This section describes a search among 11 crystals of space group P-1 for a band gap of 2.72 eV (tolerance 0.20 eV). Candidates were calculated sequentially with PBE in GPAW. The atomic positions and cell parameters used were those obtained from a previous PBEsol relaxation. The table below lists the candidates together with their mean atomic mass, which is known in advance.

```
candidate,mean atomic mass (u)
Ca2MgAs2H4O10,22.0
Ca2MgSb2H4O10,26.9
TiSnSe4O12,37.5
Ca2MgP2H4O10,17.4
Ca2MgBi2H4O10,36.1
Pd3PtSe4S4,79.9
Fe2SbAsS2,62.1
Li4SiO4,13.3
Y6NiI10,109.5
RbAuIBr2,113.8
MgWH2O5,32.2
```

Previous results for crystals of space group P-1 show a general tendency for the band gap to be smaller when the mean atomic mass is higher, and candidates were chosen with this in mind.

Starting with Pd3PtSe4S4, the calculated band gap is 0.00 eV. Since the result is too low, a candidate with a lower mean atomic mass was selected, namely MgWH2O5 (32.2 u), which gives 4.47 eV. From the last two results, a linear estimate gives a mean atomic mass of approximately 50.9 u. Among the candidates not yet calculated, Fe2SbAsS2 (62.1 u) is nearest, and its value is 0.59 eV. Joining the last two points by a straight line suggests a mean atomic mass of roughly 45.7 u. We therefore calculated TiSnSe4O12 (37.5 u), the closest of those left, obtaining 2.70 eV. With a value of 2.70 eV, TiSnSe4O12 meets the target of 2.72 eV after four runs.